We search 9 crystals of three elements for a mean nearest-neighbour distance of 1.9928 Å, within 0.0300 Å, and calculate the mean nearest-neighbour distance for one candidate at a time with PBEsol in VASP. The following table gives the mean atomic mass for each candidate, which is known before the search.

```
candidate	structure	mean atomic mass (u)
Ge2Sn3Pb	Imm2	118
Cd3Cu2P10	R3m	52
ZnAlRe2	P4/mmm	116
ZnCdO2	Cmmm	52
MgNi3Si	Pm-3m	46
TiSiC2	P6_3mc	25
ZnCd5O6	P-3m1	60
Ti3TaSi4	Pm	55
HfTiO4	Pmmm	48
```

Earlier results for crystals of three elements show that those with a higher mean atomic mass mostly have a larger mean nearest-neighbour distance. I use this to guide the choice.

Our first calculation treats ZnAlRe2 and gives a mean nearest-neighbour distance of 2.6482 Å. This is above the target, so we pick a crystal with a lower mean atomic mass next: HfTiO4, with a mean atomic mass of 48 u. It gives 1.9953 Å. This matches 1.9928 Å within the tolerance, so the search ends here after two runs.